Band gap across crystals that contain potassium

Which of 9 crystals that contain potassium has a band gap of 2.51 eV, within 0.10 eV? Candidates are calculated one at a time with PBE in VASP.

From earlier runs, the formation energy of each candidate is as follows.

```
candidate         structure  formation energy (eV/atom)
KAu2               P6_3/mmc                       -0.30
KYHf2O6               Fm-3m                       -3.06
KNaTaNbO6                R3                       -2.60
K3Na                  Fm-3m                        0.02
KNbO3      cubic perovskite                       -2.55
K2NaAlP2               Ibam                       -0.57
KYZr2O6              P4/mmm                       -3.10
KIn2AsC                P4mm                        0.43
K2Mn2AsP               P4mm                       -0.43
```

For crystals that contain potassium, past results show a higher formation energy usually together with a smaller band gap. Candidates are picked accordingly. A first calculation on K3Na returns 0.00 eV. Below target, so the next pick is KYHf2O6, whose formation energy, -3.06 eV/atom, is lower. Result: 2.57 eV. Close enough to 2.51 eV. This crystal is the one, found after two runs.